For HfO2 (P4_2/nmc), the biaxial strain in the (110) plane is sought at which its band gap comes to 6.45 eV, within 0.01 eV, by means of HSE06@PBE calculations performed with GPAW. The geometries were not relaxed anew here, but taken from an earlier relaxation with PBE. Calculations are available only at -3, -2, -1 and 0 %, so the answer can be given only in terms of these settings.

The first run, at 0 %, gives 6.48 eV. The opening run used a setting at the limit of the range, and its value turned out to be too high. This left only one side of the range open, so the search moved on to -1 %, where the value was 6.45 eV. No further calculation is required, as this result already lies within the tolerance.